The aim is to find the biaxial strain in the (010) plane that brings the strain normal to the plane of SrBiIO2 (Cmcm) to 1.05 % within 0.10 %. We calculate this with PBEsol in VASP. We compute this quantity only at -1, -0.5, +0.5 and +1 %.

At +0.5 %, the calculation yields −0.51 %. With the current value too low, we turn to −0.5 %, because a crystal that is stretched in a plane usually gets thinner across it. This run yields 0.54 %. From a linear estimate, the target lies at about −0.99 %. The nearest setting we can use is −1 %, and it yields 1.07 %. This result lies within the tolerance, and the search ends.